The question is which biaxial strain in the (001) plane brings the density of MnGaFe2 (Heusler) to 8.824 g/cm³, within 0.010 g/cm³. Calculations with PBEsol in VASP answer it. The set of possible settings is limited to 0, +0.75, +1.5 and +2.25 %.

The first run, at 0 %, gives 8.896 g/cm³. The value so far is too high. It is known that stretching a crystal usually lowers its density. This points to +0.75 %. The run there gave 8.829 g/cm³. The result lies within the tolerance. No further runs are needed.